Search over share of Ni replaced by Pt for a specified shear modulus of YNiSb (half-Heusler)

We require the share of Ni replaced by Pt that brings the shear modulus of YNiSb (half-Heusler) to 49.3 GPa (tolerance 0.4 GPa). Runs were made with the unnamed plane-wave code at the PBE level. Calculations can only be run at the following settings: 0, 25, 50, 75 and 100 %.

At 0 % the result is 55.8 GPa.

Because the first setting was at the edge of the range and its value was too high, the remaining settings all lie in one direction. 25 % follows and returns 52.4 GPa.

Drawing a straight line through the two most recent results puts the target near 48 %. At 50 %, the closest available setting, the result is 50.5 GPa.

On a linear estimate the target lies at roughly 66 %, so the next run was at 75 %. It gives 49.1 GPa.

This meets the target of 49.3 GPa within tolerance. The search is complete after four runs.